At which share of Se replaced by P does the lattice parameter c of HfSe2 (CdI2 type) come to 5.9968 Å, within 0.0090 Å? We answer this with calculations using PBE+D3(BJ) in VASP. The setup permits runs at 0, 5.56, 12.5 and 25 %. No intermediate or further settings enter the calculation.

We begin with a run at 0 %. It gives 6.0798 Å. With the first setting at the edge of the range and its value too high, the search has only one direction to go. It proceeds to 12.5 %, which gives 5.9530 Å.

A straight line through the two latest runs points to about 8.2 %. The closest available setting, 5.56 %, returns 6.0027 Å. The target is met at 5.56 %, with 6.0027 Å. In total we use three runs.